The task is to find the pressure at which W3MoS8 (Imm2) has a band gap of 0.94 eV, to within 0.02 eV. The answer is sought through r2SCAN+D3(BJ) calculations in VASP. The available runs are limited to the settings 0, 2, 4 and 8 GPa.

At 0 GPa, the starting point, the result is 1.04 eV.

At the extreme setting used first, the value was too high. This leaves only the settings on one side to be tried. The run at 4 GPa gives 0.83 eV.

A linear estimate from the last two results places the target near 1.9 GPa. The closest setting that can be used is 2 GPa, which yields 0.93 eV.

That result lies within the tolerance, and the search is complete.